## Locating a given band gap among crystals that contain germanium

The aim is to identify, among 13 crystals that contain germanium, a crystal whose band gap is 1.88 eV to within 0.20 eV. Candidates are calculated one after another with r2SCAN+D3(BJ) using GPAW 26.7.0. Before the present calculations, each structure was relaxed with PBE. The following table gives the known mean atomic mass for all candidates.

| candidate | structure | mean atomic mass (u) |
|---|---|---|
| ZnGeCl6 | R-3 | 44 |
| Cs2GePbCl6 | P4/mmm | 76 |
| Si2GeO6 | C2 | 25 |
| GeO2 | P3_221 | 35 |
| SiGeSnO6 | P1 | 35 |
| CsGeCl3 | cubic perovskite | 62 |
| Cs2GePbI6 | P4/mmm | 131 |
| CdGePN | P3m1 | 58 |
| Ge2SnO6 | C2 | 40 |
| CdGeBiN | P3m1 | 102 |
| GeSe2 | I-42d | 77 |
| ZnGeO3 | R-3 | 37 |
| Si4GeSnP8 | Pm | 39 |

In earlier results for crystals that contain germanium, the band gap was mostly smaller when the mean atomic mass was higher. This tendency is used to select among the candidates. Cs2GePbCl6 is taken first. Its band gap comes out as 1.57 eV. Too low, so the search moves to a lower mean atomic mass. CsGeCl3, with 62 u, gives 1.21 eV. Contrary to the tendency assumed, CsGeCl3 gives a result further from the target. Other factors besides the mean atomic mass evidently play a part. Since the result is below target, ZnGeCl6 is chosen for its lower mean atomic mass of 44 u. It gives 1.74 eV. As the result falls within the tolerance, this crystal is the one the search was for.